We want the uniaxial stress of Si3N4 (P6_3/m) to come to -5.87 GPa, give or take 0.70 GPa, and we look for the strain along [1-100] under uniaxial stress that does this. Each run is a PBEsol calculation in VASP 6.6.1. Keep in mind that runs are possible only at -2.4, -1.2, +1.2 and +2.4 %.

We begin with +1.2 %, which gives 3.80 GPa. The current value is too high, and since more stretching needs more tensile stress, we choose -2.4 % for the next run. It yields -7.26 GPa.

Since the results at -2.4 % and +1.2 % are on opposite sides of the target, the next run is at -1.2 %, in between. It gives -3.70 GPa. The settings -2.4 % and -1.2 % are neighbours, and -5.87 GPa lies between their results. Since neither is close enough, we report -2.4 % as the nearest, with -7.26 GPa. A straight line between the two results would give -5.87 GPa at about -1.9 %.